Calculations with PBE in VASP, one candidate at a time, are used to find which of 10 crystals of space group P4/mmm has a density of 16.20 g/cm³, allowing 0.40 g/cm³. The following table gives the known mean atomic mass for every candidate.

| candidate | mean atomic mass (u) |
|---|---|
| CaLiMg2 | 24 |
| Pt5PbSb | 186 |
| ZrNbGe2O6 | 43 |
| HfWC2 | 97 |
| Fe6Pd5Pt | 89 |
| NaSb | 72 |
| Ba2MnNiO6 | 48 |
| Fe2CoRhN | 58 |
| CoNi9Pt2 | 81 |
| ScVPb2O6 | 61 |

For crystals of space group P4/mmm, previous calculations show that those with a higher mean atomic mass usually also have a higher density, and the search makes use of this trend.

1. For ScVPb2O6, the first crystal tried, the result is 7.77 g/cm³.
2. Being too low, the result points towards a higher mean atomic mass, so Pt5PbSb is tried next. Its mean atomic mass is 186 u, and it yields 16.42 g/cm³.

That is within the tolerance, so this crystal is the one the search was looking for, found after two runs.